### Matching a target isotopically pure lattice thermal conductivity at 300 K within a set of crystals that contain carbon

We search 12 crystals that contain carbon for one with an isotopically pure lattice thermal conductivity at 300 K of 263 W/(m K) to within 20 W/(m K), running PET-OMAD-S calculations in UPET 0.3.1 one candidate at a time. Here is the Debye temperature of each candidate, as found in earlier calculations.

```
candidate            elastic Debye temperature (K)
TiSi2C3 (I-4m2)                                700
Si4GeC3 (P-43m)                                761
SnC (zinc blende)                              450
Be2C (antifluorite)                           1612
SiC (P6_3mc)                                  1112
ZnCO3 (R-3c)                                   570
Si7GeC8 (F-43m)                               1026
Al4C3 (R-3m)                                   871
ZrGeC2 (P3m1)                                  411
SiC (wurtzite)                                1143
Si7PbC8 (F-43m)                                801
Si9C (I-4)                                     649
```

In earlier results for crystals that contain carbon, Debye temperature and isotopically pure lattice thermal conductivity at 300 K mostly rise together: a higher Debye temperature tends to mean a higher isotopically pure lattice thermal conductivity at 300 K. We start with Al4C3, whose isotopically pure lattice thermal conductivity at 300 K comes out as 22 W/(m K). With the result below the target, the next choice is SiC (wurtzite), which has a higher Debye temperature of 1143 K. Its result is 537 W/(m K). Drawing a straight line through the two latest results suggests a Debye temperature of about 998 K. The closest remaining candidate is Si7GeC8 (1026 K), which gives 270 W/(m K). With this result within the tolerance, we have found our crystal after three runs in total.